Here the goal is a transverse speed of sound of 3.81 km/s, to within 0.10 km/s, among 11 crystals of four elements. I did the calculations one by one with PET-OMat-S+D3(BJ) in UPET 0.3.1. The table below gives the known mean atomic mass of each candidate.

```
candidate,mean atomic mass (u)
AlGaIn2S6 (R3),52
RbKMn2F6 (Fm-3m),35
Cu2HgSiTe4 (Aem2),108
Sc2GaIn2N5 (R3m),46
Si4GeSnN8 (Pm),30
Sr2AlIn3S8 (Pm),57
NaIn2AgSe4 (Pc),85
Zn4Te2SeS (Pm),78
Al3SbAsP (Cm),51
Mn3HgSeS3 (Pm),68
Y2ScAlN4 (P2/m),38
```

Earlier results for crystals of four elements suggest that the transverse speed of sound is mostly lower when the mean atomic mass is higher. That guided my choice.

For Al3SbAsP, my first candidate, the transverse speed of sound is 3.19 km/s. The value is too low, so Y2ScAlN4 is tried next for its lower mean atomic mass of 38 u. It gives 4.69 km/s. A straight line through the last two results puts the target at a mean atomic mass of about 46 u. Of the candidates left, Sc2GaIn2N5 comes nearest with 46 u, and it gives 3.84 km/s. This crystal is the one I was searching for.